**Biaxial strain in the (100) plane and the density of Cr2WMoN4 (Cm): locating a target value**

The task is to find the biaxial strain in the (100) plane at which Cr2WMoN4 (Cm) has a density of 10.227 g/cm³. A deviation of 0.030 g/cm³ is allowed. Each run is a calculation with PET-OMat-S, done in UPET. A calculation is possible at -2.4, -1.2, 0, +1.2 and +2.4 %, but at no other setting.

At 0 %, the first calculation gives 9.894 g/cm³. The value so far is too low. We know that stretching a crystal usually lowers its density. So the next setting is −1.2 %, on the side this points to. It gives 10.054 g/cm³.

The last two runs define a straight line. On it, the target lies at roughly −2.5 %. The closest setting we can use is −2.4 %, which gives 10.230 g/cm³. The target of 10.227 g/cm³ is reached within the tolerance. The search ends after three runs.